**Screening crystals that contain sulfur for a target band gap**

The aim was to identify, among 12 crystals that contain sulfur, a crystal whose band gap is 2.0 eV to within 0.1 eV, with each candidate calculated in turn by PBE0@PBE in GPAW 26.7.0. The geometries were taken from earlier relaxations performed with PBE. Each candidate's mean atomic mass, known in advance, is listed below.

```
candidate        structure  mean atomic mass (u)
Ba3PbS2O10              Cm                    53
Al2Tl2SO3             R-3m                    68
Cd4Se3S                 Cm                    90
Ba5Sr3Zn4S12            Pm                    66
Na2S          antifluorite                    26
CdSbS2Cl              Pnma                    67
TaAu3Se3S              R3m                   130
CdZnS2                P3m1                    60
Zn2Cd2Se3S            Fmm2                    78
MgSnSeS                R3m                    64
Mg4Al6SO12           I-43m                    21
CdZnS2                 R3m                    60
```

Earlier results for crystals that contain sulfur show that those with a higher mean atomic mass mostly have a smaller band gap. This guides the choice among the candidates.

Calculated first, Zn2Cd2Se3S has a band gap of 2.4 eV. The value lies above the target, and the next candidate, Cd4Se3S, has a higher mean atomic mass of 90 u. It yields 2.0 eV. This matches the target of 2.0 eV within the tolerance, so this crystal is the one in question.